**Finding the pressure that gives CrSBr (Pmmn) a target lattice parameter b**

Search over pressure for CrSBr (Pmmn), target lattice parameter b 4.682 Å within 0.003 Å, using rev-vdW-DF2 in VASP. Choice of setting is restricted to 0, 2, 4 and 6 GPa.

First run at 0 GPa: 4.708 Å. Because pressure usually shortens the lattice parameters and the current value is too high, 2 GPa is tried next. It gives 4.688 Å.

Still short of the target. Continuing to 4 GPa gives 4.672 Å. No match. The target of 4.682 Å sits between the results for the adjacent settings 2 GPa and 4 GPa, both outside tolerance. 2 GPa is closest with 4.688 Å. A straight line between the two results meets the target at roughly 2.7 GPa.

All runs above are tabulated here in order of execution.

```
pressure (GPa)  b (Å)
0               4.708
2               4.688
4               4.672
```